Calculations with LDA in SIESTA are used to find the thickness of a film with (010) faces at which the ionisation energy of AgBi2S3Cl (P2_1/m) comes to 5.435 eV, to within 0.010 eV. Prior to these calculations, the structures had been relaxed with PBEsol. Calculations are available only at 4, 6, 7.9 and 9.9 Å.

At 7.9 Å, the starting point, the calculation gives 5.332 eV.

The value is too low, and one run alone does not indicate the direction of change. A second run at 6 Å is therefore made, giving 5.437 eV.

This satisfies the tolerance. The search therefore ends, having required two runs in total.